This section follows a search among 17 crystals that contain tungsten for a density of 15.4 g/cm³, within 0.3 g/cm³, in which the candidates are calculated one at a time with LDA in GPAW 26.7.0.

Each candidate's mean atomic mass is known beforehand, as the following table shows.

```
candidate     structure  mean atomic mass (u)
TiFe8W3            P3m1                    87
WN             wurtzite                    99
WMoSe4           Pmn2_1                    99
W2Mo             I4/mmm                   155
W3MoS8            P-6m2                    75
Ta2W2Mo2As5P         Cm                   111
Sr2NbWO6           P4/m                    55
WO3              P4/nmm                    58
TaNbWC3            P3m1                    82
TaWSi2Ge2          P4mm                    94
NbWO4             I-4m2                    57
TaReWAsP2            Cm                   115
WSiGe              Cmcm                    95
WMoSiC             P3m1                    80
WMoN2          P6_3/mmc                    77
CuW              P4/nmm                   124
W2MoS6             P3m1                    73
```

Earlier results for crystals that contain tungsten show that those with a higher mean atomic mass mostly have a higher density as well, and this guides the choice among the candidates.

A first calculation, for WMoSe4, gives 8.3 g/cm³.

Since the result falls short of the target, we turn to a higher mean atomic mass and take W2Mo, with 155 u, which gives 16.8 g/cm³.

Since the result exceeds the target, we turn to a lower mean atomic mass and take CuW, with 124 u, which gives 15.2 g/cm³.

That agrees with 15.4 g/cm³ within the tolerance, so this crystal is the one we were looking for.